Runs with PET-OMat-S in UPET 0.3.1 are used to determine the biaxial strain in the (0001) plane at which TiMoN2 (P-6) has a volume per atom of 10.74 Å³, within 0.04 Å³. Calculations are available only at 0, +1.5, +3 and +4.5 %.

Starting at 0 %, the result is 10.53 Å³.

At this stage the result is too low. It is known that stretching a crystal usually gives it more volume, so the search moved to +1.5 %, which gave 10.76 Å³. This meets the target within the tolerance, so the search is complete after two runs.